Which of 14 crystals of space group P4/mmm has a longitudinal speed of sound of 3.732 km/s, within 0.100 km/s? We calculate the longitudinal speed of sound one candidate at a time with MACE-MPA-0 in MACE. The candidates and their mean nearest-neighbour distance, as found in earlier calculations, are these:

| candidate | mean nearest-neighbour distance (Å) |
|---|---|
| YPbPO | 2.6552 |
| Sc2CoSn | 2.8103 |
| Co2RuMo | 2.5985 |
| TiCrC2 | 2.0832 |
| Ba2HfRuO6 | 2.2197 |
| TaCo2Ru | 2.6404 |
| LuAl2BiO6 | 2.0066 |
| La3Al2RuO9 | 2.0647 |
| NbWGe4 | 2.7405 |
| Ga2CoIr | 2.5861 |
| SrSn2PbO6 | 2.2215 |
| LiAgO | 2.0998 |
| GaCo4Ni3 | 2.4862 |
| RbK2AuO | 2.8833 |

Earlier results for crystals of space group P4/mmm show that those with a larger mean nearest-neighbour distance mostly have a lower longitudinal speed of sound. We use this to guide the choice.

For NbWGe4, the first crystal calculated, the longitudinal speed of sound is 5.561 km/s. That result is too high, so a crystal with a larger mean nearest-neighbour distance comes next: RbK2AuO, whose mean nearest-neighbour distance is 2.8833 Å. It gives 2.728 km/s. From the last two results, a linear estimate places the target at a mean nearest-neighbour distance of about 2.8327 Å. Among the candidates left, Sc2CoSn with 2.8103 Å is nearest. It gives 4.765 km/s. The search comes up empty this time. Every result so far, together with the rule we followed, points to a mean nearest-neighbour distance between 2.8103 Å and 2.8833 Å for the wanted crystal. Yet no untried candidate has a value in that window. RbK2AuO came closest, with 2.728 km/s.